Problem: at which number of layers does the band gap of WMoSe3S (Pmn2_1) reach 0.49 eV, within 0.05 eV? I answer this with LDA calculations in VASP. I took the crystal structures from earlier relaxations with PBE+D3(BJ). Only the following settings can be computed: 1, 2, 3 and 4 layers.

My first calculation is at 1 layer, and the result is 1.53 eV.

Starting from the extreme setting gave a value that is too high, so I move inward to 3 layers. The result is 0.76 eV.

Still not far enough. I move on to 4 layers and obtain 0.51 eV.

This satisfies the tolerance, so no further run is needed.